The aim here is to find the share of Pt replaced by Ni at which PtAs2 (Pa-3) has a mean nearest-neighbour distance of 2.402 Å, to within 0.002 Å. The runs were done with SevenNet-l3i5 in SevenNet. Calculations are available only at the following settings: 0, 25, 50, 75 and 100 %.

At 75 %, the starting point, the result is 2.406 Å. Too high so far, and one point is not enough to choose a direction. The second run, at 100 %, gives 2.402 Å. That meets the target within the tolerance, which ends the search after two runs.